**Finding the share of In replaced by Al that gives Ga2In4TeSe5 (single layer) a target mean nearest-neighbour distance**

To find the share of In replaced by Al that brings the mean nearest-neighbour distance of Ga2In4TeSe5 (single layer) to 2.494 Å (within 0.005 Å), I ran a series of PBEsol calculations in GPAW. I can only run the calculations at 0, 12.5, 62.5, 75 and 100 %, so the answer has to come from one of those settings.

At 75 % the first calculation gives 2.480 Å. That is too low, and one run doesn't tell me which way to go, so I made a second run at 12.5 %. It gives 2.548 Å. Fitting a straight line to the last two points puts the target near 62 %, so I ran the closest available setting, 62.5 %, and got 2.495 Å. Since this is within the tolerance, I ended the search here.